Which of 9 crystals of two elements had an effective hole mass of 0.16 mₑ, within 0.01 mₑ? The effective hole mass was calculated for one candidate at a time with PBE+D3(BJ) in PySCF 2.15.1. The structures used here had first been relaxed with PBEsol.

Previous calculations supplied the starting point, namely the band gap of each candidate, listed here.

```
candidate    structure  band gap (eV)
AlP           wurtzite          2.074
InP        zinc blende          0.624
GaP           wurtzite          1.385
AlSb       zinc blende          1.229
BP            wurtzite          1.111
GaN           wurtzite          1.926
InP           wurtzite          0.709
AlN           wurtzite          4.300
CdTe       zinc blende          0.838
```

Previous calculations on crystals of two elements had shown a tendency for the effective hole mass to be larger when the band gap was larger. That tendency guided which candidate came next.

AlSb was calculated first. Its effective hole mass came to 0.18 mₑ. With the result too high, the next pick was BP, whose band gap was smaller at 1.111 eV. It gave 0.37 mₑ. With BP, the result drifted away from the target, showing that the band gap was not the whole story. The search carried on. With the result too high, the next pick was InP (zinc blende), whose band gap was smaller at 0.624 eV. It gave 0.12 mₑ. Joining the last two results with a straight line suggested a band gap near 0.702 eV. InP (wurtzite), at 0.709 eV, was the nearest remaining choice and gave 0.16 mₑ. With that result, the search had found its crystal after four runs.